# Matching a target formation energy among crystals that contain silicon

Which of 11 crystals that contain silicon has a formation energy of -2.0779 eV/atom, within 0.1000 eV/atom? The formation energy is calculated with MACE-MPA-0 in MACE 0.3.16, one candidate at a time. From previous calculations, the volume per atom of every candidate is known. The table lists them.

| candidate | structure | volume per atom (Å³) |
|---|---|---|
| ZrSi3O8 | Immm | 9.335 |
| Ni2PtRuSi2Ge2 | P1 | 14.239 |
| Co2SiGe | Pmn2_1 | 12.408 |
| Zr2NbSiO8 | Cmmm | 11.585 |
| CoNi2IrSi8 | R-3m | 13.847 |
| AlGaSiO5 | Pc | 11.604 |
| Si13Ge | Cm | 20.621 |
| CeMoSi | P4/nmm | 20.159 |
| NaGaSiGeO6 | C2 | 11.472 |
| Na2Ga2SiGe3O12 | P1 | 11.729 |
| Pd3PtSi2Ge2 | Pm | 15.661 |

In earlier results for crystals that contain silicon, a higher formation energy mostly came with a larger volume per atom, so the volume per atom serves as a guide.

Candidate one is CoNi2IrSi8, and it gives -0.4274 eV/atom.

The result is above the target. Moving to a smaller volume per atom, we try NaGaSiGeO6 (11.472 Å³), which gives -2.2599 eV/atom.

Joining the last two results with a straight line suggests a volume per atom near 11.708 Å³. Among those left, Na2Ga2SiGe3O12 is nearest with 11.729 Å³. It comes out at -2.0892 eV/atom.

That matches -2.0779 eV/atom closely enough, so this crystal is the one.